### Which of the crystals that contain boron reaches a chosen band gap

This section searches 13 crystals that contain boron for a band gap of 1.7 eV, with a tolerance of 0.1 eV. We compute the band gap of one candidate after another with PBE+D3(BJ) in CP2K. The table below lists the mean nearest-neighbour distance for every candidate, taken from earlier calculations.

| candidate | mean nearest-neighbour distance (Å) |
|---|---|
| Al2BAs3 (P3m1) | 2.26 |
| AlBP2 (P-4m2) | 2.11 |
| Ba3B (P6_3/mcm) | 2.97 |
| Ga2InB2As5 (I-4m2) | 2.29 |
| B4PN3 (P-43m) | 1.66 |
| AlBSb2 (P-6m2) | 2.40 |
| InBAsN (R3m) | 1.84 |
| GaCu2BSe4 (I-4) | 2.21 |
| BP (wurtzite) | 1.94 |
| MgB2H8 (P-3m1) | 1.27 |
| In2BAs3 (P3m1) | 2.37 |
| LiBSe2 (P3m1) | 2.10 |
| B2PN (P-4m2) | 1.73 |

The choice of the next candidate follows a trend seen in earlier results for crystals that contain boron: a larger mean nearest-neighbour distance mostly comes with a smaller band gap.

For In2BAs3, our first candidate, the calculation yields 0.0 eV. We are below the target and move to B2PN, whose mean nearest-neighbour distance of 1.73 Å is smaller. This gives 0.5 eV. The value lies below the target. We therefore choose MgB2H8, with a smaller mean nearest-neighbour distance of 1.27 Å, and obtain 4.6 eV. The last two results, joined by a straight line, point to a mean nearest-neighbour distance of about 1.60 Å. Of the candidates left, B4PN3 (1.66 Å) comes closest, and its calculation returns 1.8 eV. This is the crystal the search looks for, and the search ends after four runs.